To find the strain along [010] under uniaxial stress that brings the volume per atom of K2NaGaP2 (Ibam) to 26.44 Å³ within 0.03 Å³, runs with PBE in VASP are made at several settings. Runs could be performed at -3, -1.5, 0, +1.5 and +3 % and at no other settings.

A first calculation at 0 % gives 26.08 Å³.

The value so far was too low. Since stretching a crystal usually gives it more volume, the next run moved to +3 %, which gave 26.44 Å³. The result falls within the tolerance, which concluded the search.